# Searching crystals of four elements for a chosen volume per atom

This search runs through 10 crystals of four elements, one PBE calculation in Quantum ESPRESSO at a time, until a volume per atom of 29.230 Å³, within 0.900 Å³, turns up. Below, each candidate appears with its known mean atomic mass.

```
candidate   structure  mean atomic mass (u)
LaVSO2         P4/mmm                  50.8
AlNiCuRu        F-43m                  62.6
Ba2RuSnO6       Fm-3m                  59.0
Zr2HfTiO8         P-1                  44.7
Ta2NbCN2           Cm                  82.5
K2TaNbO6        Fm-3m                  44.8
Ga2InAsP2        Imm2                  65.2
GaIn7Sb7As        R3m                 112.5
LiTlSnSb2       P-4m2                 114.7
Mg2SiGeN4          Pc                  25.7
```

Earlier results for crystals of four elements show that those with a higher mean atomic mass mostly have a larger volume per atom as well. This trend guides the choice of candidates.

First up is Mg2SiGeN4, yielding 11.451 Å³.

Since the value lies below the target, we choose Ta2NbCN2 for its higher mean atomic mass, 82.5 u. Its result is 11.779 Å³.

The result falls short. The next candidate, LiTlSnSb2, has a higher mean atomic mass of 114.7 u and yields 35.588 Å³.

Drawing a straight line through the latest two points, we expect the target at a mean atomic mass of about 106.1 u. GaIn7Sb7As, with 112.5 u, is the nearest choice and returns 34.913 Å³.

For a crystal that meets the target of 29.230 Å³, the results and the search rule call for a mean atomic mass from 82.5 u to 112.5 u. That is where the search stops, because no untried candidate falls in the range. The closest value so far, 34.913 Å³, belongs to GaIn7Sb7As.